**Screening indium-doped crystals for a target substitution energy**

This search looks among 11 indium-doped crystals for a substitution energy of 3.14 eV within 0.20 eV. Candidates are taken one by one, and each is calculated with PBE in VASP. The table below gives the change in volume per atom for each candidate, taken from earlier calculations.

| candidate | crystal structure | defect | change in volume (%) |
|---|---|---|---|
| TiCrO4 | Cmmm | In-doped, cell of 24 atoms | 2.8 |
| MgSiN2 | R-3m | In-doped, cell of 28 atoms | 4.9 |
| LiMg2Pt | R-3m | In-doped, +2% biaxial strain in the (111) plane, cell of 32 atoms | 0.9 |
| Au4SnBi | R3 | In-doped, cell of 24 atoms | -1.1 |
| Li4GaAu2Pb | R3m | In-doped, cell of 32 atoms | -1.1 |
| Ti2GaCuO6 | R3 | In-doped, cell of 40 atoms | 2.6 |
| SiGe3Sn2 | P3m1 | In-doped, cell of 24 atoms | -0.2 |
| Al3GaSb4 | R3m | In-doped, cell of 32 atoms | 1.2 |
| W3MoSi8 | Pmmm | In-doped, cell of 24 atoms | 2.9 |
| BaSnO3 | cubic perovskite | In-doped, cell of 40 atoms | 1.3 |
| Si3Ge | R-3 | In-doped, cell of 32 atoms | 1.3 |

The choice is guided by earlier results for indium-doped crystals, in which a larger change in volume per atom mostly goes with a higher substitution energy.

First, In-doped Ti2GaCuO6 is calculated, with a result of 0.61 eV.

The value is too low. In-doped MgSiN2, whose change in volume per atom is larger at 4.9 %, comes next and gives 6.10 eV.

Because the last result is too high, the next choice is In-doped TiCrO4, a crystal with a smaller change in volume per atom (2.8 %). It gives 5.72 eV.

The outcome of this search is negative. Based on the results in hand and on the rule that steered the choice of candidates, we expected the right crystal to have a change in volume per atom somewhere between 2.6 % and 2.8 %. The remaining candidates all lie outside that range, so no further run was set up. Of the crystals computed, In-doped Ti2GaCuO6 gave the nearest value, 0.61 eV.